At what pressure does the mean nearest-neighbour distance of PdO2 (rutile) come to 1.986 Å, within 0.002 Å? This is settled by calculations with SIESTA using PW91. Only the settings 0, 2, 4 and 8 GPa are accessible to the calculations, which restricts the comparison to these points.

The opening run is made at 0 GPa and returns 1.991 Å. The result so far was too high, and since pressure usually brings the atoms closer together, the next run used 2 GPa, which gave 1.983 Å. Although the neighbouring settings 0 GPa and 2 GPa bracket the target of 1.986 Å, neither result lies within the tolerance, so no setting meets the requirement. Of the two, 2 GPa comes closest with 1.983 Å, and linear interpolation places the target at about 1.3 GPa.